The goal here is to find, among 13 crystals that contain silicon, one with a minimum direct gap of 0.84 eV, within 0.20 eV. Candidates were calculated one after another with MS2 in VASP 6.6.1. Structures were relaxed with PBE first, and the properties were then calculated on those fixed structures with a different method. The table below gives the mean atomic mass of each candidate, which is known beforehand.

\begin{tabular}{lrr}
\hline
candidate & structure & mean atomic mass (u) \\
\hline
SiO2 & rutile & 20.03 \\
Si2GeN4 & Pm & 26.40 \\
MgSiN2 & P-6m2 & 20.10 \\
KAlSiO4 & P6\_3 & 22.59 \\
TiSiC2 & P3m1 & 24.99 \\
Zr3Si3N8 & Pm & 33.57 \\
Hf2SiGeO8 & I-4 & 48.81 \\
TiSi3O8 & C2/m & 21.68 \\
SiGeO4 & P2\_1 & 27.45 \\
SiO2 & Fd-3m & 20.03 \\
Si8Ge3Sn & P3m1 & 46.77 \\
MgSiN2 & Pna2\_1 & 20.10 \\
SiO2 & P3\_221 & 20.03 \\
\hline
\end{tabular}

Among crystals that contain silicon, a higher mean atomic mass has mostly gone with a smaller minimum direct gap in earlier results, and the search uses this. The first candidate is SiO2 (rutile), whose minimum direct gap comes out at 5.65 eV. Since the value is too high, the next candidate should have a higher mean atomic mass. That is Si8Ge3Sn, at 46.77 u, and it yields 0.74 eV. That settles it: Si8Ge3Sn gives 0.74 eV, close enough to 0.84 eV, after two runs.